# Selecting by band gap from a set of crystals of three elements

Which of 9 crystals of three elements has a band gap of 8.18 eV, within 0.20 eV? The band gap is calculated with PBEsol+D3(BJ) in VASP 6.6.1, one candidate at a time. The atomic positions and cell shapes come from an earlier relaxation with PBE+D3(BJ). We already know the mean atomic mass of all candidates:

| candidate | structure | mean atomic mass (u) |
|---|---|---|
| CdSnO2 | P4/nmm | 65.78 |
| Ga4TeSe3 | P3m1 | 80.43 |
| In2SeS | P-6m2 | 85.17 |
| CdPTe3 | C2/m | 105.24 |
| AlInS3 | Cm | 47.60 |
| GaAuS2 | R3m | 82.70 |
| MgB2F8 | P-3m1 | 17.99 |
| In2SeS | P-3m1 | 85.17 |
| AlOF | Pmmn | 20.66 |

Since earlier results for crystals of three elements show the band gap mostly falling as the mean atomic mass rises, we choose candidates with this in mind.

A calculation for AlOF comes first and yields 5.46 eV. We are below the target, so we move to MgB2F8, with a lower mean atomic mass of 17.99 u. Its result is 8.07 eV. Since this crystal meets the target, the search is finished after two runs.